The search covers 12 crystals that contain silicon, looking for one with a minimum direct gap of 5.46 eV, within 0.20 eV. Each candidate is calculated separately with PBEsol in VASP 6.6.1. These calculations start from structures that had already been relaxed with PBE. We already have the mean atomic mass of each crystal, as listed here.

```
candidate           mean atomic mass (u)
ZrSi2O6 (C222)                        27
MgSiP2 (Pna2_1)                       29
SiPbC2 (P3m1)                         65
Si3Ge (P3m1)                          39
Zr3Si3N8 (Imm2)                       34
SiGeSnO6 (P2)                         35
SiGe2Pb3C6 (P31m)                     72
Si5GeC6 (P3m1)                        24
SiO2 (C222_1)                         20
SiPbB12 (P4/mmm)                      26
SiGe (Pm)                             50
TiSiPb2O6 (P4/mmm)                    59
```

A pattern from earlier results for crystals that contain silicon helps here: those whose mean atomic mass is higher mostly have a minimum direct gap that is smaller.

We begin with SiGe2Pb3C6. Its minimum direct gap comes out as 0.36 eV. The result is too low. Aiming higher, we pick a candidate with a lower mean atomic mass, namely Si5GeC6 with 24 u, and obtain 3.00 eV. That is too low, so the next candidate should have a lower mean atomic mass: SiO2, at 20 u. It gives 5.44 eV. This crystal meets the target, and the search stops here.